At what pressure does the net spin moment per atom of MnCoNi6 (R-3m) come to 0.91 μB, within 0.01 μB? Calculations with LDA in the unnamed code answer this. The crystal structures had been relaxed beforehand with PBEsol. The available settings are limited to 0, 4, 8 and 16 GPa.

Starting at 0 GPa, the result is 0.94 μB. The value from the first run, made at one end of the range of settings, is too high. The remaining candidates all lie on one side of it. Taking 4 GPa next, we get 0.91 μB. This lies within the tolerance around the target of 0.91 μB, and the search stops after two runs.